Among 13 sheets that contain sulfur, one with an electron affinity of 4.23 eV is wanted. Results within 0.08 eV count as a match. The electron affinity comes from r2SCAN calculations in GPAW 26.7.0, done for one candidate after another. The crystal structures had been relaxed with PBE before these calculations.

We begin with known values. The following table gives the band gap of each candidate from earlier calculations.

```json
[
  {"candidate": "ZrHf2S6", "band gap (eV)": 1.6},
  {"candidate": "Mo3Se2S4", "band gap (eV)": 1.7},
  {"candidate": "Sc2Ge2S5", "band gap (eV)": 1.2},
  {"candidate": "HfS2", "band gap (eV)": 1.7},
  {"candidate": "As2SeS2", "band gap (eV)": 2.3},
  {"candidate": "GaS", "band gap (eV)": 2.8},
  {"candidate": "TiS2", "band gap (eV)": 0.3},
  {"candidate": "ZrSnS4", "band gap (eV)": 0.6},
  {"candidate": "Bi2Se2S", "band gap (eV)": 1.2},
  {"candidate": "Al2Ge2S5", "band gap (eV)": 0.1},
  {"candidate": "ZrS2", "band gap (eV)": 1.5},
  {"candidate": "GaInS2", "band gap (eV)": 2.3},
  {"candidate": "Bi2S3", "band gap (eV)": 1.4}
]
```

We use a trend to guide the search. For sheets that contain sulfur, earlier results link a larger band gap to a smaller electron affinity in most cases.

For the first run, I chose TiS2. Its calculated electron affinity is 5.79 eV. This is too high. The next choice is Mo3Se2S4, which has a larger band gap of 1.7 eV. Its result is 4.25 eV. The target of 4.23 eV is met within the tolerance. The search over crystals took two runs.